The aim here is to find which of 12 crystals of space group I-42m that contain tellurium has an elastic constant C44 of 24.1 GPa within 0.7 GPa, calculating the elastic constant C44 with PBEsol in the unnamed plane-wave code for one candidate at a time. The table below lists the formation energy of each candidate, as known from earlier calculations.

| candidate | formation energy (eV/atom) |
|---|---|
| NaMg2AlTe4 | -0.71 |
| CdAu2SnTe4 | -0.11 |
| ZnCu2GeTe4 | -0.14 |
| TlAgHg2Te4 | -0.10 |
| AlAgHg2Te4 | -0.22 |
| Cu2HgGeTe4 | -0.08 |
| Tl2HgSiTe4 | -0.18 |
| Ga4GeSb2Te | -0.14 |
| Au2HgSiTe4 | -0.02 |
| Ga2HgTe4 | -0.26 |
| Cu2HgSiTe4 | -0.08 |
| Mg2AlAuTe4 | -0.52 |

Since earlier results for crystals of space group I-42m that contain tellurium mostly pair a higher formation energy with a higher elastic constant C44, candidates were chosen with this in mind.

1. For Tl2HgSiTe4, the first candidate, the calculated elastic constant C44 is 11.4 GPa.
2. Being too low, the result leads to Au2HgSiTe4, a candidate with a higher formation energy of -0.02 eV/atom. Its calculation gives 24.3 GPa.

That matches 24.1 GPa within the tolerance, so this crystal is the one being looked for.